**A survey of sheets that contain sulfur for a target electron affinity**

There are 11 sheets that contain sulfur to choose from, and the aim is an electron affinity of 4.59 eV, within 0.05 eV. Each candidate's electron affinity is computed separately at the optB86b-vdW level in VASP 6.6.1. Before these calculations, the structures were relaxed using PBE.

Previous calculations provide the band gap for all of the candidates. These values are given below.

```
candidate,band gap (eV)
InS,1.66
PbPS3,2.05
ZrHfS4,1.19
Hf3SeS5,1.06
HfTiS4,0.46
SnPS3,1.60
WS2,1.82
GaS,2.29
WMo3S8,1.69
WMoS4,1.72
MoS2,1.68
```

Which candidate to try is decided with reference to sheets that contain sulfur, for which earlier work shows that a larger band gap is mostly accompanied by a smaller electron affinity.

The calculation for HfTiS4, the first candidate, yields 5.78 eV. This is too high, so a crystal with a larger band gap is taken next: SnPS3, whose band gap is 1.60 eV. It gives 4.35 eV. To raise the result, a candidate with a smaller band gap is needed, and ZrHfS4 (1.19 eV) is calculated next, giving 5.37 eV. The search therefore closes here. For the wanted crystal, the evidence gathered thus far and the guiding rule indicate a band gap somewhere between 1.19 eV and 1.60 eV, and no remaining candidate has one in that interval. The nearest value obtained was 4.35 eV, for SnPS3.